The task is to find a crystal among 11 crystals of space group P4/mmm whose maximum zone-centre phonon frequency without LO shift is 187.60 cm⁻¹. A deviation of 4.00 cm⁻¹ is allowed. We calculate one candidate after another with PBE in CP2K.

We start from known values. The table shows the mean nearest-neighbour distance of each candidate, taken from earlier calculations.

```
candidate   mean nearest-neighbour distance (Å)
PtMo                                      2.732
BaCaCu2Se4                                2.675
Cs2SnPbCl6                                3.076
BaPbO2                                    2.719
FeNi                                      2.524
TiTaRu2                                   2.698
Sc2PBr                                    2.907
CdSnSeS                                   2.877
NiAuSi4                                   2.425
Ga2Ag                                     2.639
LiAgSe                                    2.566
```

Earlier results for crystals of space group P4/mmm show a trend. Those with a larger mean nearest-neighbour distance mostly have a lower maximum zone-centre phonon frequency without LO shift. We use this to choose the next candidate.

CdSnSeS is calculated first. Its maximum zone-centre phonon frequency without LO shift is 142.49 cm⁻¹.

The result is below the target. The next candidate should have a smaller mean nearest-neighbour distance. We take BaPbO2, whose mean nearest-neighbour distance is 2.719 Å. It gives 274.22 cm⁻¹.

The last result is too high. We therefore try PtMo, whose mean nearest-neighbour distance of 2.732 Å is larger. This gives 184.83 cm⁻¹.

The value agrees with 187.60 cm⁻¹ within the tolerance. So this crystal is the one we wanted.